Target: a volume per atom of 14.462 Å³ (tolerance 0.010 Å³) for Re (hcp), adjusted through the pressure. Method: PBEsol, VASP 6.6.1. The computed settings are restricted to 0, 2, 4, 6 and 8 GPa.

At 2 GPa, the first calculation yields 14.488 Å³. The value obtained so far is too high, and pressure lowers the volume per atom. The search therefore moved to 6 GPa, where the result is 14.351 Å³. Since the results at 2 GPa and 6 GPa bracket the target, 4 GPa was chosen next. It gives 14.419 Å³. The search ends without a setting within the tolerance. The target of 14.462 Å³ falls between the results at 2 GPa and 4 GPa, which are neighbours. Of these, 2 GPa comes closest with 14.488 Å³. A linear estimate puts the target at about 2.8 GPa.